**Finding the pressure that gives K2TaNbO6 (P4/mmm) the wanted volume per atom**

We look for the pressure that brings the volume per atom of K2TaNbO6 (P4/mmm) to 12.66 Å³, to within 0.03 Å³, calculating with PET-MAD-S 1.6+D3(BJ) in UPET 0.3.1. Only the settings 0, 2, 4 and 8 GPa were available for the calculations.

The first run, at 8 GPa, gives 12.15 Å³. The value so far is too low. Since pressure lowers the volume per atom, the next setting should lie on the side that corrects this, so we try 2 GPa, which gives 12.53 Å³. From the last two runs, a linear estimate gives about −0.1 GPa. We take the nearest available setting, 0 GPa, and obtain 12.67 Å³. Since the result now agrees with the target within the tolerance, no further runs are needed.